### Searching among crystals that contain cobalt for a crystal with a set formation energy

Which of 15 crystals that contain cobalt has a formation energy of -0.5235 eV/atom, within 0.0300 eV/atom? I calculate the formation energy with MACE-MPA-0 in MACE 0.3.16, one candidate at a time. From earlier calculations I already have the mean nearest-neighbour distance for every candidate:

| candidate | structure | mean nearest-neighbour distance (Å) |
|---|---|---|
| Co5Ru3 | P3m1 | 2.5029 |
| CoNi2B3 | C2/m | 1.9452 |
| Co2SiGe | P4/mmm | 2.4106 |
| Mn3CoB2 | Fmm2 | 2.1184 |
| Al8CoNi7 | Pmmm | 2.4891 |
| CoNiMoSi6 | I4mm | 2.3406 |
| Co3Ni2Pd2 | R3m | 2.5356 |
| Co3Ag | Cu3Au type | 2.6141 |
| FeCoNiPt | P4mm | 2.4819 |
| CoNi2RuSi4 | Pm | 2.3249 |
| Al2CoNi | Heusler | 2.4846 |
| AlCo3 | Immm | 2.4454 |
| CoIr3 | Imm2 | 2.6590 |
| CoPt | C2/m | 2.5774 |
| CoNiPd | P3m1 | 2.5133 |

The choice follows what earlier results show for crystals that contain cobalt, namely that the formation energy tends to rise with the mean nearest-neighbour distance.

The search begins with CoIr3. Its formation energy is 0.0266 eV/atom. That is too high, so I take a crystal with a smaller mean nearest-neighbour distance next: CoNi2RuSi4, whose mean nearest-neighbour distance is 2.3249 Å. It gives -0.5235 eV/atom. This crystal meets the target, and I end the search.